# Choosing the biaxial strain in the (001) plane for a target mean nearest-neighbour distance in ZrTiO4 (I-4m2)

For ZrTiO4 (I-4m2), we search for the biaxial strain in the (001) plane that gives a mean nearest-neighbour distance of 1.9814 Å, with a tolerance of 0.0006 Å. The calculations use PBEsol in SIESTA 5.4.2. You can pick from -1.6, -0.8, 0, +0.8 and +1.6 %, and no other settings are possible for the runs.

At +1.6 %, our first calculation gives 1.9843 Å.

It helps to remember that stretching a crystal usually moves its atoms apart. Our value is too high, so 0 % is the next setting on the right side, and it gives 1.9796 Å.

Drawing a straight line through the last two results, the target lies near +0.61 %. The nearest available setting, +0.8 %, gives 1.9816 Å.

The result lies within the tolerance, which completes the search.